# Screening crystals that contain oxygen by density

Which of these 12 crystals that contain oxygen has a density of 5.25 g/cm³, to within 0.20 g/cm³? We find out by calculating candidates one after another with PBE in the unnamed plane-wave code.

The mean atomic mass of each candidate is already known and is listed below.

| candidate | structure | mean atomic mass (u) |
|---|---|---|
| Zn2CdO3 | P3m1 | 49 |
| ZnO | P4_2/mnm | 41 |
| Ti3Pb2O2 | P-3m1 | 84 |
| Na4MgCo2O6 | P1 | 25 |
| AlO2 | P6/mmm | 20 |
| Zn7BeO8 | Cm | 37 |
| V2SO | P4/mmm | 37 |
| AlO2 | Cmcm | 20 |
| Si3O | Cu3Au type | 25 |
| CuO | NiAs type | 40 |
| Cd3O | R-3m | 88 |
| TaAl2O5 | C2/m | 39 |

The choice is guided by earlier results for crystals that contain oxygen, where a higher mean atomic mass usually came with a higher density. The first candidate is AlO2 (Cmcm), and its density comes out at 3.68 g/cm³. Below target, so on to ZnO, where the mean atomic mass is higher (41 u). It gives 5.24 g/cm³. That matches the target of 5.25 g/cm³, and the search ends with this crystal.